Search among crystals that contain manganese for a target density

The question is which of 14 crystals that contain manganese has a density of 8.275 g/cm³, within 0.100 g/cm³. The density is calculated with PET-OMat-S in UPET, one candidate at a time.

The candidates and their known mean atomic masses are as follows.

```
candidate           mean atomic mass (u)
Mn3Fe7Co4 (P4/mmm)                 56.53
CaMnO3 (R-3)                       28.60
Mn3ZnN (Pm-3m)                     48.84
Mn2CoCuSb2 (R3m)                   79.31
Mn3Fe (Fm-3m)                      55.16
MnRu (Imma)                        78.00
MnFe2 (Cmmm)                       55.54
Mn2Co2N (Cmmm)                     48.35
Ti2MnIr (P4/mmm)                   85.72
MnIr5 (Cmmm)                      169.34
Mn2Fe2Ni3Pt (Amm2)                 74.09
Mn4Ni5Pt (P4/mmm)                  70.83
MnAlCo2 (Heusler)                  49.95
MnFeCoNi5 (Pmm2)                   57.90
```

The choice of candidates relies on earlier results for crystals that contain manganese. There, the density mostly rises with the mean atomic mass. Those with a higher mean atomic mass mostly have a higher density.

MnRu is calculated first. It gives 9.690 g/cm³.

Since the value is too high, Mn4Ni5Pt follows. Its mean atomic mass of 70.83 u is lower. The calculation gives 9.453 g/cm³.

The value lies above the target. So the next candidate should have a lower mean atomic mass. Mn3Fe7Co4 is chosen, at 56.53 u. Its result is 8.284 g/cm³.

This crystal is the one sought. The search ends after three runs.